## Finding a crystal with the wanted Debye temperature among crystals that contain tin

Our target is a Debye temperature of 463 K, within 10 K, among 12 crystals that contain tin. The Debye temperature is calculated one crystal at a time with MACE-MPA-0 in MACE 0.3.16.

Earlier calculations give us the mean nearest-neighbour distance of every candidate, listed below.

```
candidate     structure  mean nearest-neighbour distance (Å)
HfWSnC              R3m                                 2.37
Si4GeSn              Cm                                 2.40
NaScSn2O6          C2/m                                 2.04
Hf3Sn3N8           Imm2                                 2.11
SiGeSnO6             P1                                 1.71
In2CuSn2           C2/c                                 2.77
GeSnBiSb3Te8         Pm                                 3.00
NiCu2Sn            Cmcm                                 2.58
TiSiSn2O8           P-1                                 1.89
Ni2SnBi           P-6m2                                 2.60
GeSn3Pb4             Cm                                 2.81
MgTiGeSnO6           R3                                 2.01
```

The choice is guided by earlier results for crystals that contain tin, in which those with a larger mean nearest-neighbour distance mostly have a lower Debye temperature.

Our first calculation, for HfWSnC, gives 294 K. The value is too low. Going to a smaller mean nearest-neighbour distance, the next candidate is TiSiSn2O8 at 1.89 Å, giving 663 K. A linear estimate from the last two results points to a mean nearest-neighbour distance of roughly 2.15 Å. The closest remaining candidate is Hf3Sn3N8, at 2.11 Å, which gives 400 K. A straight line through the last two results puts the target at a mean nearest-neighbour distance of about 2.06 Å. Of those left, NaScSn2O6 comes nearest (2.04 Å), and it gives 394 K. Contrary to the tendency, the result for NaScSn2O6 moves away from the target. Other factors besides the mean nearest-neighbour distance matter, and we go on. Since the result is below the target, we pick MgTiGeSnO6, with a smaller mean nearest-neighbour distance of 2.01 Å. Result: 464 K. That matches 463 K within the tolerance, so this crystal is our answer.